The task is to find which of 16 crystals that contain boron has a band gap of 5.258 eV, within 0.200 eV. We calculate the band gap for one candidate at a time with WC in GPAW. All structures used here were first relaxed with r2SCAN.

The table below lists the mean atomic mass of each candidate, which is already known.

| candidate | mean atomic mass (u) |
|---|---|
| InB2PN2 (P3m1) | 32.6 |
| V2AlB2 (Cmmm) | 30.1 |
| MgB2H8 (P4_2nm) | 4.9 |
| CuBSeS (P-4) | 46.3 |
| LiBO2 (P2_1/c) | 12.4 |
| B3PN2 (Imm2) | 15.2 |
| Ta3NbB4 (Pm-3m) | 84.9 |
| MgCdB4H16 (Cmm2) | 8.9 |
| NbB (rock salt) | 51.9 |
| B2PN (Pmn2_1) | 16.7 |
| B3SbAs2 (P3m1) | 50.7 |
| CdB2H8 (P4_2nm) | 12.9 |
| K2GaBO4 (F-43m) | 27.8 |
| BAs (NiAs type) | 42.9 |
| Cr4BC (I422) | 38.5 |
| InCu2BTe4 (I-4) | 95.4 |

Within crystals that contain boron, earlier results link the two properties. Crystals with a higher mean atomic mass mostly have a smaller band gap, and we pick the next candidate with this in mind.

The first candidate is BAs, and its band gap comes out as 0.000 eV. We are below the target. The next crystal, MgB2H8, has a lower mean atomic mass (4.9 u) and gives 5.283 eV. This crystal meets the target of 5.258 eV within the tolerance, so we stop after two runs.